For YPt3 (Cu3Au type), the biaxial strain in the (001) plane is varied until the volume per atom comes within 0.03 Å³ of 17.27 Å³. All runs use r2SCAN in the unnamed code. The choice of setting is limited to -1, 0, +1 and +2 %.

At 0 %, the first result is 17.18 Å³. So far the result is too low. Since stretching a crystal usually gives it more volume, the search moves to +1 %. The value there is 17.33 Å³. The results for 0 % and +1 % lie on either side of 17.27 Å³. These two settings are neighbours, so nothing lies between them. Neither is close enough. +1 % comes closest, with 17.33 Å³. Interpolating in a straight line gives about +0.6 %.